Among 15 crystals that contain zinc, one with a band gap of 4.03 eV, within 0.10 eV, was sought. Each candidate was calculated in turn with PBE in GPAW 26.7.0.

Earlier calculations had already given the formation energy for every candidate, as shown in the following table.

| candidate | structure | formation energy (eV/atom) |
|---|---|---|
| ZnHg2Te2S | P3m1 | −0.24 |
| Zn2Cd3Se2S3 | Cm | −0.69 |
| MgZn | WC type | −0.01 |
| Li3Ti2Zn3 | P4mm | 0.09 |
| Mg2Zn2SiGeO8 | Imm2 | −2.08 |
| ZrZnB2O6 | R-3 | −2.49 |
| ZnW6SiTe6 | P-6 | 0.18 |
| ZnGaNi2 | Pmm2 | −0.32 |
| SrZn2N2 | P-3m1 | −0.25 |
| ZnPbS2 | R3m | −0.53 |
| YZnAsO | P4/nmm | −1.83 |
| CeYZn2Cu2P4 | Pc | −0.78 |
| Zn3WPb3Sb2O14 | P321 | −1.41 |
| ZnHg2Pb3Te6 | P3m1 | −0.23 |
| MgZn2SeS2 | I-4m2 | −0.98 |

Candidates were chosen using a trend seen in earlier results for crystals that contain zinc, where a higher formation energy mostly came with a smaller band gap.

1. MgZn2SeS2 was taken as the first candidate. Its band gap was 1.91 eV.
2. This was too low, so a crystal with a lower formation energy came next: ZrZnB2O6, with a formation energy of −2.49 eV/atom. It gave 4.04 eV.

This was the crystal that had been looked for, and the search ended after two runs.